Among 8 crystals that contain sodium, the crystal with a band gap of 4.569 eV, within 0.100 eV, was searched for by calculating candidates individually with r2SCAN in Quantum ESPRESSO 7.5. The following table gives the known mean atomic mass of each candidate.

| candidate | structure | mean atomic mass (u) |
|---|---|---|
| NaBr | rock salt | 51.4 |
| Na3ScF6 | P2_1/c | 22.8 |
| NaCl | rock salt | 29.2 |
| NaI | rock salt | 74.9 |
| NaF | rock salt | 21.0 |
| Na3YF6 | P2_1/c | 27.2 |
| Na2IBr | P4/mmm | 63.2 |
| NaNbO3 | cubic perovskite | 32.8 |

In previous work on crystals that contain sodium, crystals with a higher mean atomic mass were found for the most part to have a smaller band gap. This observation informed the order in which candidates were examined.

The first candidate, NaCl, gave a band gap of 5.964 eV. Since the value was too high, NaBr was calculated next, its mean atomic mass of 51.4 u being higher. The result was 4.914 eV. Fitting a straight line to the last two results suggests a mean atomic mass of roughly 58.7 u. Na2IBr, at 63.2 u, is the closest of the candidates left and gave 4.563 eV. As the value lies within the tolerance, this is the crystal sought, found after three runs.